Among 9 crystals that contain chlorine, we want the one whose minimum direct gap lies within 0.1 eV of 7.7 eV. We calculate the minimum direct gap for one candidate at a time with HSE06@PBE, using GPAW. The structures used here were first relaxed with PBEsol. The tabulated values were then calculated on those fixed structures.

We already have the mean atomic mass for all candidates, as listed here.

| candidate | mean atomic mass (u) |
|---|---|
| CsNaGeCl6 (F-43m) | 49.03 |
| Cs2CdPbCl6 (P4/mmm) | 79.81 |
| Rb2LiRhCl6 (P-3m1) | 49.35 |
| Cs4HfSnCl12 (R-3m) | 69.68 |
| Cs2PtCl6 (Fm-3m) | 74.84 |
| Cs3BrCl2 (P-6m2) | 91.59 |
| Cs2Tl2BrCl5 (I4mm) | 93.17 |
| KClO4 (I4_1/a) | 23.09 |
| K3BrCl2 (I4/mmm) | 44.68 |

We rely on a trend seen earlier for crystals that contain chlorine: where the mean atomic mass is higher, the minimum direct gap is mostly smaller. This helps decide which candidate comes next. First up is Cs2CdPbCl6, with a calculated minimum direct gap of 3.0 eV. That is below the target, so the next candidate should have a lower mean atomic mass: KClO4, whose mean atomic mass is 23.09 u. It gives 7.7 eV. This is close enough to the target, and the search among the candidates ends here after two runs.